The task is to find, among 9 crystals of space group P2/m that contain sulfur, a crystal with a density of 6.73 g/cm³ to within 0.08 g/cm³. Each candidate is calculated in turn with r2SCAN+D3(BJ) in VASP 6.6.1.

The following table collects the mean atomic mass, which is known in advance for all candidates.

| candidate | mean atomic mass (u) |
|---|---|
| ZrSnS4 | 56 |
| TaReSn2S8 | 72 |
| ZrPtS4 | 69 |
| TiPtTe2S2 | 94 |
| Hf3TiS8 | 70 |
| TiPtS4 | 62 |
| HfPtS4 | 84 |
| HfSeS | 97 |
| ZrSnSe2S2 | 72 |

Among crystals of space group P2/m that contain sulfur, a higher mean atomic mass has mostly gone with a higher density in earlier results, which helped direct the search.

1. For the first candidate, ZrSnSe2S2, the calculation gives 4.86 g/cm³.
2. With the result too low, the search moves to HfSeS, whose mean atomic mass of 97 u is higher, and obtains 6.75 g/cm³.

This crystal therefore meets the target of 6.73 g/cm³, which completes the search after two runs.